# Shortest interatomic distance of MgSe (rock salt) as a function of biaxial strain in the plane normal to [111]

Problem: find the biaxial strain in the plane normal to [111] at which the shortest interatomic distance of MgSe (rock salt) reaches 2.741 Å within 0.002 Å. The shortest interatomic distance is calculated with PBEsol in the unnamed code. Calculations are available only at the following settings: -2.08, 0, +1.25 and +1.67 %.

The first run, at 0 %, gives 2.725 Å. It is known that stretching a crystal usually moves its atoms apart. With the present value too low, the next run uses +1.67 % and gives 2.746 Å. A straight line through the last two runs reaches the target at about +1.27 %. The nearest available setting is +1.25 %, which gives 2.741 Å. With this result the target of 2.741 Å is reached within the tolerance, and the search stops.